A minimum direct gap of 4.06 eV, to within 0.02 eV, is wanted from among 8 crystals that contain zirconium. The minimum direct gap is worked out in Quantum ESPRESSO with rVV10, one crystal at a time. From earlier calculations, the candidates have the following values of volume per atom.

| candidate | structure | volume per atom (Å³) |
|---|---|---|
| ZrNCl | Pmmn | 19.84 |
| ZrIN | Pmmn | 24.63 |
| ZrBrN | Pmmn | 21.79 |
| ZrS3 | P2_1/m | 21.39 |
| Zr2SeS3 | P3m1 | 23.75 |
| ZrPtSi | half-Heusler | 19.58 |
| ZrS2 | CdI2 type | 23.05 |
| ZrO2 | P4_2/nmc | 11.66 |

Among crystals that contain zirconium, a larger volume per atom has mostly gone with a smaller minimum direct gap in earlier results. The search uses this as a guide, within crystals that contain zirconium.

The search starts with Zr2SeS3, whose minimum direct gap comes out at 1.01 eV.

The result falls short. Choosing a smaller volume per atom leads to ZrO2 (11.66 Å³), which gives 4.06 eV.

That result meets the target of 4.06 eV, and the search stops after two runs.